For Se (P3_221), we search for the biaxial strain in the (11-20) plane that gives a volume per atom of 24.508 Å³ within 0.050 Å³, using PBE+D3(BJ) in GPAW. The data set contains runs at 0, +1.2, +2.4 and +3.6 % only.

The search begins at 0 %, which gives 24.193 Å³. The current value is too low, and stretching a crystal usually gives it more volume. The search therefore continues with +2.4 %, where it finds 24.815 Å³. The last two runs, joined by a straight line, point to about +1.2 %. The closest available setting, +1.2 %, gives 24.494 Å³. That matches the target of 24.508 Å³ within the tolerance, and the search ends after three runs.